## A search of bismuth-doped crystals by gap between filled and empty levels

Among 12 bismuth-doped crystals, I searched for one with a gap between filled and empty levels of 0.204 eV, within 0.020 eV. The calculations used r2SCAN+D3(BJ)-ATM in the unnamed plane-wave code, one candidate per run. Here is the distance to the site's neighbours of each candidate, taken from earlier calculations.

| candidate | crystal structure | defect | mean distance to neighbours (Å) |
|---|---|---|---|
| ZrGeTe4 | Cmc2_1 | Bi-doped, cell of 36 atoms | 3.0214 |
| InSiTe3 | P-31m | Bi-doped, cell of 30 atoms | 2.6558 |
| Sb2AsS2 | C2/m | Bi-doped, cell of 30 atoms | 2.8614 |
| Ga4CdSb4Se | R3m | Bi-doped, cell of 40 atoms | 2.7509 |
| Mg2GeO4 | spinel | Bi-doped, cell of 56 atoms | 2.0876 |
| PtS2 | CdI2 type | Bi-doped, cell of 27 atoms | 2.7221 |
| Ga4GeSb2Se | I-42m | Bi-doped, cell of 40 atoms | 2.6751 |
| InAg2BSe4 | I-4 | Bi-doped, cell of 32 atoms | 2.3692 |
| HfS2 | CdI2 type | Bi-doped, cell of 27 atoms | 2.7124 |
| ZrGeO4 | P4/nbm | Bi-doped, cell of 24 atoms | 2.0904 |
| As2Te3 | R-3m | Bi-doped, cell of 35 atoms | 2.9424 |
| AlAs | zinc blende | Bi-doped, cell of 54 atoms | 2.6330 |

Earlier results for bismuth-doped crystals show that those with a larger distance to the site's neighbours mostly have a smaller gap between filled and empty levels. I used that to choose among the candidates.

1. The first candidate is Bi-doped Ga4GeSb2Se. Its gap between filled and empty levels comes out as 0.296 eV.
2. Too high, so I picked Bi-doped PtS2, whose distance to the site's neighbours is larger at 2.7221 Å. Its result is 0.000 eV.
3. This falls short. Bi-doped HfS2 has a smaller distance to the site's neighbours, 2.7124 Å, so I tried it next. It gives 0.000 eV.

The short answer is that the search found nothing. In total it took three runs. Based on what we computed and on the search rule, the distance to the site's neighbours we need lies between 2.6751 Å and 2.7124 Å. I went through the candidates we had not tried yet. None of them has a distance to the site's neighbours in that range. The best we got was 0.296 eV, for Bi-doped Ga4GeSb2Se.